The target is a lattice parameter a of 5.805 Å for Si3Ge3N8 (R-3m), with a tolerance of 0.020 Å. The setting varied is the share of Ge replaced by Zr. Each run uses PBE in Quantum ESPRESSO 7.5. Calculations are available only at 0, 33.3, 66.7 and 100 %.

At 0 %, the first run gives 5.696 Å.

The first run used an extreme setting. Its value was too low. Only settings on one side remain. The next run uses 33.3 %. It gives 5.818 Å. The tolerance is met. The search took two runs in total.